## Screening crystals of space group P3m1 that contain nitrogen for a specified Fermi velocity

The Fermi velocity of 10 crystals of space group P3m1 that contain nitrogen is calculated one candidate at a time, with PBE in ABINIT, until one reaches 6.131 ×10⁵ m/s within 0.200 ×10⁵ m/s. The crystal structures had been relaxed with PBEsol before these calculations. Each candidate is listed with its known mean atomic mass:

```
candidate  mean atomic mass (u)
TiNbCN                    41.70
TiRuCN                    43.74
AlGaSbN                   58.12
ZrMoN                     67.06
TiVCN                     31.21
Co2IN                     64.69
TiTaCN                    63.71
ZrNbN                     66.05
HfMoN                     96.15
ZrWN                      96.36
```

Earlier results for crystals of space group P3m1 that contain nitrogen show that a higher mean atomic mass mostly goes with a higher Fermi velocity. This guides the choice of candidates. Co2IN is calculated first and gives 2.094 ×10⁵ m/s. The result lies below the target, so HfMoN is tried next, as its mean atomic mass is higher (96.15 u). It gives 5.729 ×10⁵ m/s. The value falls short of the target, so the next candidate has a higher mean atomic mass. ZrWN, at 96.36 u, gives 6.258 ×10⁵ m/s. That is close enough to the target, and this crystal is the one looked for.